For RhRu11 (Amm2), the mean nearest-neighbour distance depends on the biaxial strain in the (010) plane. Runs with GFN1-xTB in tblite are used to find where it equals 2.6535 Å, within 0.0040 Å. Calculations can be run only at the settings -2.4, -1.2, 0, +1.2 and +2.4 %.

A first calculation at 0 % gives 2.6755 Å. At this stage the value is too high. Because stretching a crystal usually moves its atoms apart, the search moves to -2.4 %. The result is 2.6271 Å. The last two runs define a straight line. It meets the target at roughly -1.1 %, so the next run is at -1.2 %. The value is 2.6512 Å. With this result the target is met within the tolerance. In total the search took three runs.

The table below lists all runs described above in the order in which they were made.

```
strain (%)  mean nearest-neighbour distance (Å)
0                                        2.6755
-2.4                                     2.6271
-1.2                                     2.6512
```